To find the strain along [110] under uniaxial stress at which the volume per atom of RbBiO3 (cubic perovskite) comes to 15.379 Å³ (within 0.009 Å³), I did a series of PBEsol calculations with Quantum ESPRESSO 7.5. The setup allows runs at -2.4, -1.6, -0.8 and 0 %, but not at any other setting.

The first run, at -2.4 %, gave 15.319 Å³. With the current value too low, and given that stretching a crystal usually gives it more volume, the sensible next step was -0.8 %. It produced 15.441 Å³. The last two runs, joined by a straight line, point to roughly -1.61 %. I used -1.6 %, the closest available, and it gave 15.380 Å³. This lands close enough to the target of 15.379 Å³, and the search ended after three runs.

In case it helps, the table below has each of these runs, in the order they were made.

| strain (%) | volume per atom (Å³) |
|---|---|
| -2.4 | 15.319 |
| -0.8 | 15.441 |
| -1.6 | 15.380 |